**Finding a target elastic constant C12 among crystals of space group I4/mmm**

We search 10 crystals of space group I4/mmm for an elastic constant C12 of 154.7 GPa, within 2.0 GPa. The calculations use rigid-ion Morse in LAMMPS 22 Jul 2025. One candidate is done at a time.

From earlier calculations, the mean nearest-neighbour distance is known for every candidate. It is listed below.

```json
[
  {"candidate": "Mg4ZnO5", "mean nearest-neighbour distance (Å)": 2.10},
  {"candidate": "Ba3Sn2O7", "mean nearest-neighbour distance (Å)": 2.24},
  {"candidate": "Sr2TiO4", "mean nearest-neighbour distance (Å)": 2.12},
  {"candidate": "Sr3Al2O6", "mean nearest-neighbour distance (Å)": 2.03},
  {"candidate": "Ba2SnO4", "mean nearest-neighbour distance (Å)": 2.24},
  {"candidate": "Ba2TiO4", "mean nearest-neighbour distance (Å)": 2.20},
  {"candidate": "Ba3Zr2O7", "mean nearest-neighbour distance (Å)": 2.27},
  {"candidate": "CaZn2O3", "mean nearest-neighbour distance (Å)": 2.08},
  {"candidate": "Mg5Zn2O7", "mean nearest-neighbour distance (Å)": 2.10},
  {"candidate": "Ca4ZnO5", "mean nearest-neighbour distance (Å)": 2.27}
]
```

In crystals of space group I4/mmm, the elastic constant C12 is mostly lower where the mean nearest-neighbour distance is larger. Earlier results show this, and we use it to choose.

First candidate: CaZn2O3, giving 94.3 GPa.

Since the result is too low, the next candidate has a smaller mean nearest-neighbour distance. This is Sr3Al2O6, with 2.03 Å. Its result: 154.1 GPa.

Sr3Al2O6 gives 154.1 GPa. This meets the target of 154.7 GPa. The search took two runs.